## Which share of Cd replaced by Ba gives CdF2 (fluorite) the desired band gap

Target: a band gap of 4.5 eV for CdF2 (fluorite), within 0.2 eV. Setting: share of Cd replaced by Ba. Method: PBEsol in VASP 6.6.1. Calculations are available only at 0, 25, 50, 75 and 100 %.

A first run at 25 % yields 3.3 eV. The result is too low. To find the direction, we run at 50 % and obtain 3.9 eV. A straight line through the last two points meets the target near 75 %. We take 75 %, the nearest setting, which gives 4.6 eV. The result lies within the tolerance. The search ends after three runs.

Below, the runs appear in the order in which they were carried out.

```
share replaced (%)  band gap (eV)
25                            3.3
50                            3.9
75                            4.6
```